**Reaching a set mean nearest-neighbour distance in ZnTe (zinc blende) by varying the biaxial strain in the (001) plane**

The question is which biaxial strain in the (001) plane gives ZnTe (zinc blende) a mean nearest-neighbour distance of 2.6751 Å, to within 0.0010 Å. I answered it with SevenNet-0 calculations in SevenNet. Runs are only available at -1, 0, +1 and +2 %.

The first run, at +2 %, gives 2.6908 Å. So far the result is too high. Because stretching a crystal usually moves its atoms apart, the setting moves to 0 %, which gives 2.6779 Å. Right direction, but not far enough, so next is -1 %: 2.6717 Å. There is no setting that hits 2.6751 Å. It falls between the results of the adjacent settings -1 % and 0 %, both outside the tolerance. Closest: 0 %, with 2.6779 Å. By linear interpolation the target corresponds to about -0.5 %.